The question addressed here is which of 15 crystals with the half-Heusler structure reaches a heat capacity at 300 K of 23.38 J/(K·mol of atoms), allowing a deviation of 0.10 J/(K·mol of atoms). Candidates were calculated singly with PET-OMAD-S in UPET. For every candidate, the mean atomic mass is known beforehand and given below.

\begin{tabular}{lr}
\hline
candidate & mean atomic mass (u) \\
\hline
YNiBi & 118.86 \\
LiAlSn & 50.88 \\
TaRuSb & 134.59 \\
LuNiSb & 118.47 \\
LiZnAs & 49.08 \\
NbFeAs & 74.56 \\
LiCdAs & 64.76 \\
NaAlGe & 40.87 \\
YAuPb & 164.36 \\
LiAlSi & 20.67 \\
TiNiSn & 75.09 \\
NaLiS & 20.66 \\
LiZnN & 28.78 \\
NbFeBi & 119.24 \\
LuPtSb & 163.94 \\
\hline
\end{tabular}

Among crystals with the half-Heusler structure, a higher mean atomic mass has in earlier results mostly gone together with a higher heat capacity at 300 K, and the search makes use of this. For TaRuSb, the first candidate, the calculated heat capacity at 300 K is 23.77 J/(K·mol of atoms). To lower the result, a candidate with a lower mean atomic mass is needed. NbFeBi, at 119.24 u, gives 23.66 J/(K·mol of atoms). Linear estimate from the last two results: a mean atomic mass of about 80.17 u. The closest remaining candidate is TiNiSn, at 75.09 u. It gives 23.33 J/(K·mol of atoms). The result falls within the tolerance, so this crystal is the one that was looked for, and the search ends after three runs.